I ran PBEsol in VASP to find the share of Ni replaced by Fe at which NiSb (NiAs type) reaches a lattice parameter a of 3.8943 Å. The tolerance was 0.0050 Å. At the moment the only settings I can compute are 0, 6.25, 12.5 and 25 %.

Starting at 0 %, I got 3.9138 Å.

Since the first run already used a setting at the end of the range, there was nowhere to go but back. Its value had been too high. I moved to 12.5 %. That run gives 3.9072 Å.

Still short of the target, though in the right direction. At 25 % the result is 3.8840 Å.

The search ends without a match. The results for 12.5 % and 25 % bracket 3.8943 Å, and there is no setting between these two. Still, neither is close enough. I would report 25 %, which gives 3.8840 Å and is the closer of the two. A linear estimate puts the crossing at about 19.5 %.